## Search among films that contain barium for a wanted ionisation energy

The task was to find which of 15 films that contain barium had an ionisation energy of 7.893 eV, within 0.200 eV. The ionisation energy was calculated with PBEsol in Quantum ESPRESSO for one candidate at a time.

Before the search began, we collected the band gap of each candidate from earlier calculations, as shown in the table.

```
candidate,crystal structure,film,band gap (eV)
BaSr2O3(10-10),P-3m1,6.4 Å,0.4
BaCO3(100),C2/m,13.5 Å,3.9
Ba2MgSO6(110),Fm-3m,5.5 Å,1.4
BaZnF4(110),Cmc2_1,8.0 Å,4.5
Ba3In2O6(101),I4/mmm,12.3 Å,1.1
BaH2(010),Pnma,6.2 Å,2.6
BaPbO3(100),I4/mcm,6.0 Å,0.9
BaCaH2Cl2(100),–,"9 Å, Ca at the surface",3.8
BaCl2(001),Pnma,4.7 Å,5.7
Ba2Ca3Cl10(001),–,"10 Å, Ba at the surface",4.2
BaSrPI(11-20),R3m,9.2 Å,1.3
Ba3Pb2S5(110),–,"11 Å, Pb at the surface",0.6
BaPbH6(11-20),R-3m,7.2 Å,0.5
Ba9Sc2GaN9(0001),–,"8 Å, Sc at the surface",0.4
BaTe(110),rock salt,19.7 Å,1.2
```

Previous results for films that contain barium pointed to a higher ionisation energy in those with a larger band gap, and this served as the guide for the search.

BaSr2O3(10-10) was taken first, and its ionisation energy came out at 1.515 eV. With the result too low, we chose BaCl2(001), whose band gap of 5.7 eV was larger. Its calculation gave 7.758 eV. This crystal met the requirement, and no further candidates were checked.